### Candidates among crystals that contain lanthanum with a prescribed formation energy

Calculations with SevenNet-l3i5 in SevenNet, performed for one candidate at a time, were used to find which of 16 crystals that contain lanthanum has a formation energy of -2.0160 eV/atom, within 0.1000 eV/atom.

Known values of the mean atomic mass for all candidates are given in the following table.

| candidate | mean atomic mass (u) |
|---|---|
| LaZn3Si2 (P6/mmm) | 65.2 |
| LaGaAu2O4 (C2/m) | 83.3 |
| LaAl2Ge2 (P-3m1) | 67.6 |
| LaAl2B (P6_222) | 50.9 |
| La2MgTiO6 (R-3) | 44.6 |
| La4S3N2 (Pnnm) | 75.5 |
| LaScZnO4 (I4mm) | 44.7 |
| LaRe2SiC (Cmcm) | 110.3 |
| NaLaPd10 (P6/mmm) | 102.2 |
| LaYSc2O6 (I-42m) | 41.4 |
| La4N2O3 (Pnnm) | 70.2 |
| La2LuAlO6 (Cm) | 57.6 |
| LiLaTi2O6 (P4/mmm) | 33.8 |
| Sr2LaRuO6 (R-3) | 51.1 |
| LaAlAu2O4 (C2/m) | 78.0 |
| La2AlGaO6 (I4/m) | 47.1 |

Among crystals that contain lanthanum, a higher mean atomic mass has mostly gone with a higher formation energy in earlier results. The search was guided by this relation.

For La4N2O3, the first candidate, the calculated formation energy is -2.4422 eV/atom. Being too low, the value calls for a higher mean atomic mass. For LaAlAu2O4, with 78.0 u, the result is -1.8776 eV/atom. Assuming a linear relation between the last two points, the target corresponds to a mean atomic mass of roughly 76.1 u. Among the candidates left, La4S3N2 is closest at 75.5 u, and it yields -1.9715 eV/atom. No other candidates were needed, because this crystal meets the target of -2.0160 eV/atom within the tolerance.